The volume per atom of SnO2 (rutile) should reach 12.22 Å³ within 0.03 Å³. The biaxial strain in the (001) plane is varied to find the point. Method: PET-MAD-S 1.6, program: UPET. The available settings are 0, +1, +2 and +3 %. No others can be run.

First setting 0 %. The value comes out as 12.08 Å³. Stretching a crystal usually gives it more volume. The value so far is too low. So +2 % is tried next. It gives 12.41 Å³. By a straight line through the last two results, the target lies near +0.8 %. +1 % is the closest setting available. It yields 12.24 Å³. This lies within the tolerance. The search ends.